I wanted to know at which share of Zn replaced by Mg the volume per atom of Zn3Cd3Se2S4 (P3m1) reaches 25.77 Å³, within 0.08 Å³. I answered this with calculations using PBE in the unnamed plane-wave code. I can only run the calculation at the following settings: 0, 33.3, 66.7 and 100 %.

At 33.3 %, the first run gives 24.76 Å³. Too low, but from one run alone I could not tell which way to move. A second run at 0 % gives 24.20 Å³. The linear estimate from the last two runs is about 93 %. I used 100 %, the nearest setting available, and it gives 25.81 Å³. This is within the tolerance, so I ended the search here.